Target: density of AlMo3 (Pm-3n) equal to 9.36 g/cm³ (tolerance 0.02 g/cm³). Varied: pressure. Method: LDA, GPAW 26.7.0. The permitted settings are 0, 3, 6 and 12 GPa. No other values can be requested.

Starting value: 8.97 g/cm³ at 0 GPa. The current value is too low. Since pressure raises the density, the next setting is 3 GPa, which gives 9.08 g/cm³. Fitting a straight line to the last two results puts the target near 10.6 GPa. The run at 12 GPa, the closest available setting, gives 9.37 g/cm³. The result matches 9.36 g/cm³ within the tolerance. The search ends after three runs.